## Finding the isotropic strain that gives Si (diamond) a chosen minimum direct gap

Using LDA in the unnamed code, we search for the isotropic strain at which the minimum direct gap of Si (diamond) comes to 2.29 eV, allowing a deviation of 0.01 eV. The setting must come from the list -2.5, -0.5, 0, +2, +2.5 and +3 %, as these are the only values at which a run is possible.

We begin at 0 % and obtain 2.53 eV. This value is too high, and one run does not tell us which way to go, so we add a second run at −2.5 %. It gives 2.56 eV. The last step goes the wrong way, so we turn to +2 %, on the other side. It gives 2.42 eV. The last change points the right way without reaching the target, so we push on to +3 %. There we find 2.29 eV. The value falls within the tolerance, which concludes the search.